Target: a lattice parameter a of 5.626 Å for Al2Co (antifluorite), within 0.001 Å, to be reached by adjusting the share of Co replaced by Ni. Runs use r2SCAN in VASP 6.6.1. Calculations are available at 0, 25, 50, 75 and 100 % and at no other settings.

Run one is at 25 % and gives 5.616 Å. Too low, with no direction known from one run. Second run at 50 %: 5.622 Å. The last two runs give a linear estimate of about 67 %. Nearest available: 75 %, with 5.628 Å. No available setting gives 5.626 Å within the tolerance. Between the neighbours 50 % and 75 % it would be reached at about 67 %, judging by a straight line through their results. Closest run: 75 %, 5.628 Å.